### Locating the biaxial strain in the (0001) plane at which Li2Mn3CoO8 (R3m) attains a given mean nearest-neighbour distance

At which biaxial strain in the (0001) plane does the mean nearest-neighbour distance of Li2Mn3CoO8 (R3m) come to 1.8919 Å, within 0.0007 Å? This was determined from PBEsol calculations performed in VASP 6.6.1. Runs are available at -1, -0.5, 0, +0.5 and +1 % and at no other settings.

The first run was performed at +0.5 % and gave 1.8881 Å. It is known that stretching a crystal usually moves its atoms apart. With the current value too low, the search moved to +1 %, where the result was 1.8916 Å. With this value inside the tolerance, the search was concluded.